The question here is at which biaxial strain in the (010) plane the density of W6Mo (Fmmm) reaches 18.309 g/cm³, within 0.040 g/cm³, and we answer it with r2SCAN calculations in VASP. The settings open to us are -2, -1, 0, +1 and +2 %, and no runs are possible in between.

A first run at 0 % comes out at 18.094 g/cm³.

Our current value is too low. Physics points the way here: stretching a crystal usually lowers its density. Following that, we moved to -1 % and obtained 18.308 g/cm³. This lies within the tolerance of the target, so the search ends here, after two runs.